For Mg6ZnCdO8 (P4/mmm), the aim is a minimum direct gap of 2.90 eV within 0.01 eV. The biaxial strain in the (001) plane is varied, and each setting is calculated with PBE in VASP. The calculations are restricted to the following settings: -0.75, 0, +0.75 and +1.5 %.

At 0 %, the starting point, the result is 2.85 eV. This is too low, and a single run does not show which way to go. A second run at -0.75 % gives 2.90 eV. The result is close enough to the target of 2.90 eV, and the search stops after two runs.